Searching crystals of space group Imm2 that contain oxygen for a chosen band gap

Using LDA in SIESTA 5.4.2, we calculate the band gap of 9 crystals of space group Imm2 that contain oxygen one at a time until one reaches 2.3 eV, within 0.1 eV. Before these calculations, the crystal structures had been relaxed with PBEsol. For every candidate, the mean atomic mass is known in advance and is given in the following table.

```
candidate	mean atomic mass (u)
MgZrAl2O6	27
BaSrCuO3	56
SiGeO4	27
SrZrAl2O6	33
TiNbO4	34
CaZrAl2O6	28
Ti3SiO4	29
Ti3GeO4	35
Ti3SnO4	41
```

Earlier results for crystals of space group Imm2 that contain oxygen show that those with a higher mean atomic mass mostly have a smaller band gap. This trend guides the choice among the candidates. A first calculation on SrZrAl2O6 yields 3.4 eV. Being above the target, this result leads us to Ti3SnO4, which has a higher mean atomic mass of 41 u. The calculation returns 0.0 eV. The last two results, joined by a straight line, point to a mean atomic mass of about 36 u. We take Ti3GeO4, whose mean atomic mass of 35 u is closest, and obtain 0.0 eV. Since the value is too low, we move to a crystal with a lower mean atomic mass, namely TiNbO4 at 34 u. Its result is 0.0 eV. The search can be summarised briefly. Its guiding rule and the values found so far indicate a mean atomic mass between 33 u and 34 u for the wanted crystal. No candidate left to try has a value in that window, and so the search concludes without a result. Across the four runs, the value nearest the mark was 3.4 eV, obtained for SrZrAl2O6.